The target is an elastic constant C12 of 42.7 GPa, with a tolerance of 1.0 GPa. There are 11 crystals that contain silver to choose from. We calculate them one at a time, with CHGNet 0.3.0 in the chgnet package. Earlier calculations give the volume per atom of each candidate. The table below lists these values.

| candidate | structure | volume per atom (Å³) |
|---|---|---|
| InAg2SbO5 | P4mm | 15.061 |
| Hf2AgSbO6 | R3 | 15.237 |
| InAgMo2O8 | I-4 | 13.053 |
| CdAg | WC type | 19.646 |
| MgAg3 | Cu3Au type | 18.134 |
| Ag3Au | Cu3Au type | 17.992 |
| ScAg | CsCl type | 20.420 |
| Ag3Hg | Cu3Au type | 19.072 |
| ZnAg | CsCl type | 16.145 |
| TaInAg2O5 | P4mm | 15.070 |
| Ag2Se | Pn-3m | 31.581 |

Here is a useful pattern from earlier results. Among crystals that contain silver, the elastic constant C12 is mostly lower when the volume per atom is larger. This guides the search. First we calculate InAgMo2O8. The result is 76.0 GPa. This result is too high. So we pick a crystal with a larger volume per atom. We choose ZnAg, whose volume per atom is 16.145 Å³. It gives 82.8 GPa. This step did not help. The result for ZnAg went the wrong way. The volume per atom is only a rough guide. So we keep searching. To bring the result down, we pick a crystal with a larger volume per atom, namely CdAg at 19.646 Å³. The calculation gives 51.4 GPa. By a straight line through the last two points, the target lies near 20.616 Å³ in volume per atom. ScAg (20.420 Å³) is nearest and gives 62.5 GPa. With ScAg, we got further from the target. The rule of thumb did not work here. Other things besides the volume per atom matter. The search goes on. Since the result exceeds the target, the next candidate should have a larger volume per atom. Ag2Se, at 31.581 Å³, is selected and yields 42.5 GPa. This is the crystal we were looking for. The search stops here.